**Selecting from crystals that contain potassium by their minimum direct gaps**

Which of 8 crystals that contain potassium has a minimum direct gap of 3.0 eV, within 0.1 eV? To answer this, WC calculations are run in Quantum ESPRESSO on one candidate after another.

Earlier calculations give the formation energy for each candidate, as shown in the following table.

| candidate | structure | formation energy (eV/atom) |
|---|---|---|
| K2TaNbO6 | Fm-3m | −2.66 |
| K2BaGeO4 | I-4 | −1.99 |
| CsK2Sb | Heusler | −0.43 |
| K2GePbO4 | C2 | −1.58 |
| KBr | rock salt | −1.85 |
| CsK2P | Heusler | −0.20 |
| CsK2Bi | Heusler | −0.40 |
| KLiZnS2 | I-4m2 | −1.16 |

Earlier results suggest a useful rule for crystals that contain potassium: where the formation energy is higher, the minimum direct gap is mostly smaller. The search followed this rule in choosing candidates.

1. The first calculation is made for KLiZnS2 and gives 2.5 eV.
2. Since the result lies below the target, the next candidate should have a lower formation energy. This is K2GePbO4, with −1.58 eV/atom, and its calculation gives 3.0 eV.

This value meets the target within the tolerance, so this crystal is the one being looked for.